Among 10 crystals that contain strontium, one with a volume per atom of 23.371 Å³ is sought. The tolerance is 0.700 Å³. Candidates are calculated one after another with PBE in the unnamed code. The candidates and their known mean atomic mass are listed below.

```
candidate	mean atomic mass (u)
SrLaAgTeO6 (F-43m)	55.80
SrZnGaPt (R3m)	104.45
SrTi2PbO6 (Imm2)	48.65
Sr2HfSnO6 (Fm-3m)	56.84
SrCaRu2O6 (I-42m)	42.58
SrSnO3 (I4/mcm)	50.87
Sr2LaNbO6 (P4/mmm)	50.30
Sr4Al2PN (Amm2)	56.18
Sr2CaCl6 (I4/mmm)	47.56
SrTi2SnO6 (R32)	39.81
```

For crystals that contain strontium, earlier results link mean atomic mass and volume per atom. A higher value of one mostly comes with a higher value of the other. The choice of candidates follows this. Candidate 1 is Sr2HfSnO6, with a volume per atom of 14.051 Å³. This result is too low. A crystal with a higher mean atomic mass is therefore next. This is SrZnGaPt, with a mean atomic mass of 104.45 u. It gives 23.195 Å³. The tolerance is met. The search ends after two runs.